## Finding the pressure that gives GaPO4 (P3_121) a chosen minimum direct gap

The question here is at which pressure the minimum direct gap of GaPO4 (P3_121) reaches 4.90 eV, within 0.02 eV. We answer it with LDA calculations in VASP. The available settings are limited to 0, 4, 8 and 16 GPa.

The first calculation is done at 16 GPa. It comes out at 5.20 eV. The first run already used a setting at one end of the range, and its result came out too high. That leaves only the settings on one side, so the next run uses 8 GPa, which gives 5.02 eV. From a straight line through the previous two runs, the estimate is about 2.7 GPa. The next run is at 4 GPa, as near to it as we can get, giving 4.91 eV. That is within the tolerance, so the search ends here.